Among 10 lead-doped crystals that contain sulfur, the aim was to find one with a substitution energy of 1.600 eV within 0.100 eV. The substitution energy was calculated for one candidate at a time with PET-OMat-S in UPET 0.3.1.

The distance to the site's neighbours of each candidate, known from earlier calculations, is listed below.

| candidate | crystal structure | defect | mean distance to neighbours (Å) |
|---|---|---|---|
| ZnS | zinc blende | Pb-doped, cell of 32 atoms | 2.7744 |
| InBi2SbTe4S2 | – | Pb-doped, sheet, cell of 20 atoms | 3.1297 |
| Cu2ZnSnS4 | I-4 | Pb-doped, cell of 32 atoms | 2.7717 |
| AlCuS2 | I-42d | Pb-doped, cell of 32 atoms | 2.7012 |
| Ga2Ag2TeS3 | C2 | Pb-doped, cell of 32 atoms | 2.8448 |
| MnGa2S4 | I-4 | Pb-doped, cell of 35 atoms | 2.7473 |
| SnSbPS6 | R3 | Pb-doped, cell of 36 atoms | 2.9104 |
| Ni3Sn2S2 | R-3m | Pb-doped, cell of 28 atoms | 2.8862 |
| TiS | WC type | Pb-doped, cell of 36 atoms | 2.7072 |
| Cu3AsS4 | Pmn2_1 | Pb-doped, cell of 32 atoms | 2.8279 |

Earlier results for lead-doped crystals that contain sulfur showed that those with a larger distance to the site's neighbours mostly had a lower substitution energy. This guided the choice of candidates. The initial candidate, Pb-doped TiS, gave a substitution energy of 5.030 eV. The next candidate, Pb-doped SnSbPS6, was chosen for its larger distance to the site's neighbours of 2.9104 Å, because the previous value was too high. It gave -0.260 eV. The straight line through the previous two results reached the target at a distance to the site's neighbours of about 2.8390 Å. Among those left, Pb-doped Ga2Ag2TeS3 was nearest, at 2.8448 Å, and its result was 1.279 eV. Fitting a straight line to the last two points gave a distance to the site's neighbours of roughly 2.8311 Å for the target. The candidate nearest to this, Pb-doped Cu3AsS4 (2.8279 Å), gave 0.647 eV. Contrary to the expected trend, Pb-doped Cu3AsS4 gave a value further from the target, which showed that the distance to the site's neighbours was not the sole factor. The search was continued. Since the value fell short of the target, the next candidate had a smaller distance to the site's neighbours. This was Pb-doped MnGa2S4 (2.7473 Å), which gave 1.631 eV. This matched the target of 1.600 eV within the tolerance, so this crystal was the one being looked for.